One by one, 9 crystals that contain scandium can be calculated with r2SCAN in VASP. The question is which of them has an effective electron mass of 2.070 mₑ, within 0.060 mₑ. The table shows the minimum direct gap for every candidate, taken from earlier calculations.

\begin{tabular}{lrr}
\hline
candidate & structure & minimum direct gap (eV) \\
\hline
La2YSc3O9 & P3m1 & 3.594 \\
Sc3AlGa3N7 & Cm & 1.742 \\
Sc3AlGa2N6 & Cm & 2.619 \\
Sc5Al3N8 & P3m1 & 2.318 \\
LuYScAlO6 & R3 & 5.000 \\
ScIn2N3 & Immm & 1.748 \\
LaLuSc2O6 & P-3m1 & 3.536 \\
Sc2In2N3F3 & C2 & 2.384 \\
LaMgScO4 & I4mm & 3.340 \\
\hline
\end{tabular}

Earlier results for crystals that contain scandium show that those with a larger minimum direct gap mostly have a larger effective electron mass. This guides the choice of the next candidate.

We begin with Sc3AlGa3N7. Its effective electron mass comes out as 0.467 mₑ. Since the result is too low, the search turns to La2YSc3O9, whose minimum direct gap is larger at 3.594 eV. Its result is 1.843 mₑ. The result is too low. Aiming higher, we pick a candidate with a larger minimum direct gap, namely LuYScAlO6 with 5.000 eV, and obtain 2.111 mₑ. This crystal meets the target, and the search stops here.